## A screen of films with (010) faces for a chosen ionisation energy

Target: an ionisation energy of 8.3 eV, within 0.2 eV, from a pool of 10 films with (010) faces. Each run covers one candidate, using HSEsol in the unnamed code. The structures had been relaxed beforehand with PBEsol. The table below lists the band gap for each candidate, as known from earlier calculations.

```
candidate         crystal structure    film  band gap (eV)
BaSrZn2S2O2(010)               Amm2   5.8 Å            3.2
ZrTiPb2O6(010)                 Amm2  12.0 Å            3.4
YScN2(010)                     C2/m   6.6 Å            1.9
Sc3AlN4(010)                   C2/m   6.2 Å            2.1
Na2Ag3Cl5(010)                 C2/m   7.9 Å            3.4
GaIn2Sb2As(010)                Imm2  13.3 Å            0.6
VTlO3(010)                     Pbcm  21.9 Å            3.8
HfTiO4(010)                      Pc  14.8 Å            4.6
NbAlO4(010)                    Pnc2  11.5 Å            4.5
In2Ag3BiO6(010)                C2/m  15.3 Å            2.5
```

Earlier results for films with (010) faces show that those with a larger band gap mostly have a higher ionisation energy. This guides the choice of candidates.

1. For YScN2(010), the first candidate, the result is 3.5 eV.
2. Too low. Moving to a larger band gap, we try NbAlO4(010) (4.5 eV) and get 8.4 eV.

The search is therefore over: this crystal meets 8.3 eV.